Which of these 9 crystals of space group P4/mmm that contain oxygen comes to a density of 8.07 g/cm³ within 0.09 g/cm³? Candidates are taken one at a time, with r2SCAN calculations in VASP. Below, for each candidate, is its mean atomic mass, which is known beforehand.

```
candidate   mean atomic mass (u)
Y2TiAlO6                      35
Ba2GeSnO6                     56
Ba2TaFeO6                     61
BaSn2PbO6                     68
Ba2ScTaO6                     60
CrW2O9                        47
SrTa2PbO6                     75
SrHfAl2O6                     42
BaSr2Pb3O9                    72
```

Among crystals of space group P4/mmm that contain oxygen, a higher mean atomic mass has mostly gone with a higher density in earlier results. The search uses this as a guide.

The calculation for SrTa2PbO6, the first candidate, gives 9.42 g/cm³.

Since that is too high, Ba2TaFeO6 is run next for its lower mean atomic mass (61 u). It gives 7.48 g/cm³.

On a straight line through the last two results, the target would lie at a mean atomic mass of roughly 65 u. Among the remaining candidates BaSn2PbO6 comes closest, with 68 u. It gives 8.12 g/cm³.

That is the one. Three runs in all.